The aim of this search is to find the biaxial strain in the (001) plane at which the volume per atom of Si3N4 (I-43d) reaches 9.61 Å³, within 0.01 Å³. Each run is a PW91 calculation in VASP. The set of settings for which runs can be carried out is fixed to -1.5, -1, -0.5 and 0 %.

The starting point is 0 %, and the result there is 9.75 Å³. The next setting follows from the fact that stretching a crystal usually gives it more volume. Since the value so far is too high, the run is made at −1 %, and the result is 9.66 Å³.

The last two results define a straight line that reaches the target at about −1.56 %. Since the closest setting available is −1.5 %, the next run uses it and gives 9.61 Å³. That is close enough to the target of 9.61 Å³, and the search stops after three runs.